Selecting from single layers by electron affinity

Among 9 single layers, we look for one with an electron affinity of 4.44 eV within 0.10 eV, calculating candidates one at a time with rSCAN in VASP. All crystal structures were relaxed beforehand with PBE.

The table lists the band gap of each candidate from previous calculations.

| candidate | band gap (eV) |
|---|---|
| Sn2Pb2SO3 | 2.2 |
| SrBi2O4 | 3.2 |
| GaSbTe2Se | 0.9 |
| H3OF | 8.0 |
| H3ClO | 6.6 |
| Bi6Te6Se2S | 1.1 |
| Cd2PI | 0.9 |
| InSbTe2Se | 0.2 |
| Bi2S3 | 1.7 |

The choice uses the trend found earlier for single layers: a larger band gap mostly comes with a smaller electron affinity. The first candidate, Sn2Pb2SO3, gives 2.53 eV. A smaller band gap should raise the result, so InSbTe2Se (0.2 eV) is calculated next, giving 4.99 eV. Too high. The next candidate has a larger band gap: Bi6Te6Se2S, at 1.1 eV, gives 4.61 eV. From the last two results, a straight line suggests a band gap of about 1.5 eV. Bi2S3, with 1.7 eV, is nearest among the rest and gives 4.47 eV. This result is within tolerance of the target, so this is the crystal sought.